## Target transverse strain for Si3C (P3m1): search over strain along [0001] under uniaxial stress

For Si3C (P3m1), the strain along [0001] under uniaxial stress giving a transverse strain of -1.1 % within 0.1 % is located by calculations with PBEsol in VASP 6.6.1. Calculations are available only at the following settings: -2.4, -1.2, +1.2 and +2.4 %.

The search starts at +1.2 %, with a result of -0.7 %. It is known that a crystal that is stretched in one direction usually shrinks across it. As the value was too high, the search moved to +2.4 %, and the result was -1.1 %. This meets the target: at +2.4 %, the value is -1.1 %, found after two runs.